**Tuning the lattice parameter a of AgCl (rock salt) by varying the pressure**

Runs with PBE+D4 in CP2K 2026.2 are to find the pressure at which the lattice parameter a of AgCl (rock salt) is 5.438 Å, within 0.009 Å. The settings are limited to 0, 1.5, 3 and 6 GPa.

Run 1, at 0 GPa, gives 5.542 Å. Because pressure usually shortens the lattice parameters and the current value is too high, 3 GPa is tried next. It gives 5.442 Å. That meets the target of 5.438 Å within tolerance after two runs. Search complete.